Crystals that contain phosphorus: screening by minimum direct gap

Target minimum direct gap: 1.716 eV, within 0.080 eV. Candidates: 13 crystals that contain phosphorus. Calculated one by one, PBE, CP2K 2026.2.

The table lists the volume per atom for each candidate. These values come from earlier calculations.

```
candidate	volume per atom (Å³)
Ga2In2AsP3 (Cm)	24.43
Al4GaIn2P7 (Imm2)	22.38
YGaP2 (P3m1)	26.33
B3PN2 (Imm2)	7.78
Ga2InP3 (Imm2)	22.74
Al3Ga2As3P2 (Cm)	22.61
Sr3GaPO7 (P6_3mc)	16.82
Al3AsP2 (P3m1)	21.76
AlGa2P3 (P3m1)	20.95
AlIn3As2P2 (Pm)	26.59
Al2In4As3P3 (Pmm2)	25.94
MgP2O6 (P4_2/mnm)	8.42
AlB3P2N2 (R3m)	10.12
```

Among crystals that contain phosphorus, earlier results link a larger volume per atom to a smaller minimum direct gap in most cases. The choice follows this.

Began with Al3Ga2As3P2, which gives 1.482 eV.

Too low a result points to a smaller volume per atom, and AlGa2P3, at 20.95 Å³, is calculated next, yielding 1.737 eV.

This crystal is the one we wanted. Search done after two runs.